Adjusting the biaxial strain in the (0001) plane to set the band gap of Ga8Se7S (P3m1)

Calculations at the PBE+D3(BJ) level in GPAW 26.7.0 were used to locate the biaxial strain in the (0001) plane at which Ga8Se7S (P3m1) attains a band gap of 1.32 eV, to within 0.02 eV. Runs can be carried out only at -3.6, -2.4, -1.2 and 0 %, with no intermediate settings.

The first run, at -3.6 %, gives 1.40 eV. With the first run placed at one end of the range of settings and its result too high, all remaining candidates lie on a single side. Among them, -1.2 % comes next, and it gives 1.11 eV.

The linear estimate based on the last two runs is about -2.9 %, and the closest setting that can be used, -2.4 %, gives 1.28 eV. No available setting reproduces 1.32 eV within the tolerance. The results for the neighbouring settings -3.6 % and -2.4 % enclose the target, and the one for -2.4 %, 1.28 eV, comes closest. Interpolating linearly between them places the target at about -2.8 %.